# Search among single layers for a given minimum direct gap

The target was a minimum direct gap of 5.2 eV, within 0.1 eV, among 11 single layers. Each candidate was calculated separately with r2SCAN+D3(BJ) in the unnamed plane-wave code. Before the search, the mean nearest-neighbour distance of each candidate was known from earlier calculations. The values were these.

| candidate | mean nearest-neighbour distance (Å) |
|---|---|
| As2Te3 | 2.69 |
| Ga2SnI6 | 2.63 |
| TiPBr | 2.49 |
| Al2Si4O11 | 1.63 |
| GeSbTe3 | 2.65 |
| HfSn3S8 | 2.56 |
| Mo2SeS3 | 2.42 |
| ScBiTe3 | 2.96 |
| Sn4Se5S3 | 2.63 |
| Bi3SbTe6 | 3.05 |
| Sn3TeSe8 | 2.72 |

Earlier results for single layers had shown that those with a larger mean nearest-neighbour distance mostly had a smaller minimum direct gap. This guided the choice of candidates. Bi3SbTe6 was calculated first and gave 1.3 eV. Since the value was below the target, the search moved to a smaller mean nearest-neighbour distance with Al2Si4O11, at 1.63 Å, which gave 5.2 eV. This crystal met the tolerance, and the search stopped after two runs.